### Finding a given volume per atom among crystals of space group C2/c

The question is which of 11 crystals of space group C2/c has a volume per atom of 30.28 Å³, within 1.00 Å³. The volume per atom is calculated with PBEsol in GPAW, one candidate at a time. The following table lists the candidates with the mean atomic mass of each, taken as known.

| candidate | mean atomic mass (u) |
|---|---|
| K3Bi2 | 107.05 |
| Y5Ru2 | 92.38 |
| PdP2 | 56.12 |
| Ta2VC3 | 74.81 |
| SbO2 | 51.25 |
| NaNiSe2 | 59.91 |
| Ni5Ge3 | 63.92 |
| Rb3Bi2 | 134.87 |
| CsAlS2 | 56.00 |
| Na3Bi2 | 97.39 |
| Cs3Bi2 | 163.34 |

Earlier results for crystals of space group C2/c point to a tendency for the volume per atom to be larger when the mean atomic mass is higher, and the search makes use of this. First to be calculated is PdP2, which comes out at 16.46 Å³. The value is too low, which points to a higher mean atomic mass. The next choice, Y5Ru2 at 92.38 u, yields 24.89 Å³. A straight line through the last two results puts the target at a mean atomic mass of about 115.56 u. Of the candidates left, K3Bi2 comes nearest, at 107.05 u, and gives 39.82 Å³. The last two results, taken on a straight line, point to a mean atomic mass of about 97.68 u, so Na3Bi2 is chosen, whose mean atomic mass of 97.39 u is closest among those left. It gives 29.86 Å³. The result lies within the allowed deviation from the target, and this crystal ends the search.